# In search of the right pressure: the mean nearest-neighbour distance of Ba2ZrRuO6 (P4/mmm)

Calculations with r2SCAN, performed in VASP, are used to locate the pressure at which Ba2ZrRuO6 (P4/mmm) has a mean nearest-neighbour distance of 2.188 Å, within 0.001 Å. Calculations are available only at the following settings: 0, 1.5, 3, 4.5 and 6 GPa.

Starting at 0 GPa gives a value of 2.200 Å.

It is well established that pressure usually brings the atoms closer together. As the current result was too high, the setting 3 GPa was the sensible next choice, and it returned 2.188 Å. This meets the target within the tolerance, and two runs were needed in all.